### A search for a set volume per atom across crystals that contain indium

We search 9 crystals that contain indium for a volume per atom of 21.19 Å³ within 0.20 Å³, running LDA in CP2K on one candidate after another. We have the mean atomic mass for all candidates in advance, as listed here.

\begin{tabular}{lr}
\hline
candidate & mean atomic mass (u) \\
\hline
AlGa2InP4 (P-42m) & 51 \\
Ga3In3Sb2As4 (Cm) & 91 \\
Ga2InSb2P (I-4m2) & 88 \\
In2SbP (P4/mmm) & 96 \\
GaInGe2Se5 (P3m1) & 81 \\
Ga2In2AsP3 (Amm2) & 67 \\
GaInSe2 (P4/mmm) & 86 \\
ScAl6Ga3In2P12 (P1) & 42 \\
GaInSb2 (C222) & 107 \\
\hline
\end{tabular}

For crystals that contain indium, earlier results link a higher mean atomic mass to a larger volume per atom in most cases, and the search follows this trend.

We start with GaInSb2, which gives 24.46 Å³.

The result exceeds the target. We move to a lower mean atomic mass and take GaInGe2Se5 (81 u), which yields 21.98 Å³.

Fitting a straight line to the last two points gives a mean atomic mass of roughly 73 u. Of the remaining crystals, Ga2In2AsP3 comes closest at 67 u. It yields 22.83 Å³.

Against expectation, Ga2In2AsP3 shifts the result away from the target. We conclude that mean atomic mass alone does not control it and continue. To bring the value down, we pick a crystal with a lower mean atomic mass, AlGa2InP4 at 51 u. It gives 21.00 Å³.

That value meets the target, which identifies this crystal and ends the search.